Our aim was to identify, among 13 crystals of space group Pmm2 that contain nickel, a crystal with a Young's modulus of 207 GPa to within 7 GPa. Each candidate's Young's modulus was calculated in turn with PET-OMat-S in UPET 0.3.1.

As a starting point, the volume per atom of each candidate, obtained in earlier calculations, is given in the table below.

```
candidate	volume per atom (Å³)
FeCoNi2B4	7.9
ZrHf5Ni3Pt3Ge6	18.2
Al4NiRhRu2	13.2
ZnNiCuPt	13.0
TaCo2Ni	12.5
In2Ni3Cu3	13.6
In2Ni6BiSb	16.3
Ni3Cu3Sn2	13.6
Ni3Cu2AgGe2	12.9
Co3NiPdPt	12.6
Mn2CoNi	10.6
MgZnFeNi	13.6
MnFeCo3Ni3	11.1
```

For crystals of space group Pmm2 that contain nickel, previous results indicate that the Young's modulus tends to be lower where the volume per atom is larger, and the choice of the next candidate followed this trend.

The first candidate was ZnNiCuPt, whose Young's modulus came out as 143 GPa. This is too low, so we turned next to a crystal with a smaller volume per atom, namely Mn2CoNi, whose volume per atom is 10.6 Å³. It gave 235 GPa. The last two results, joined by a straight line, suggest a volume per atom of about 11.3 Å³. The nearest remaining candidate is MnFeCo3Ni3 (11.1 Å³), for which we found 207 GPa. This is the crystal that was sought, so the search ended here after three runs.